Finding the pressure that gives TiCr3Mo4N8 (P3m1) a chosen change in volume per atom

Our task concerns TiCr3Mo4N8 (P3m1). We look for the pressure at which its change in volume per atom is -1.63 %, within 0.08 %. The calculations use PBEsol and run in Quantum ESPRESSO 7.5. Only the following settings can be chosen for a run: 2, 4, 6 and 8 GPa.

Our starting point is 2 GPa. There the calculation gives -0.54 %. The first run sat at one end of the range of settings, and its result came out too high. That leaves settings on one side only. The next run, at 4 GPa, gives -1.07 %. A linear estimate from the last two runs points to about 6.1 GPa. We cannot use that exact value. The closest setting is 6 GPa, and it gives -1.59 %. With -1.59 % at 6 GPa, we are within the tolerance. So 6 GPa is our result. The search needed three runs.